Calculations with PBEsol, performed in GPAW 26.7.0, are used to locate the thickness of a film with (010) faces at which SrCl2 (Pnnm) has a band gap of 4.93 eV, within 0.01 eV. Calculations are available only at the following settings: 6.6, 10, 13.3 and 16.6 Å.

The first run, at 13.3 Å, gives 4.95 eV. The result is too high. To learn which way the value moves, a second calculation is made at 10 Å, which returns 4.98 eV. That moved away from the target. The search therefore turns to the opposite side, at 16.6 Å, which yields 4.93 eV. The value is acceptably close to 4.93 eV, and no further runs are required.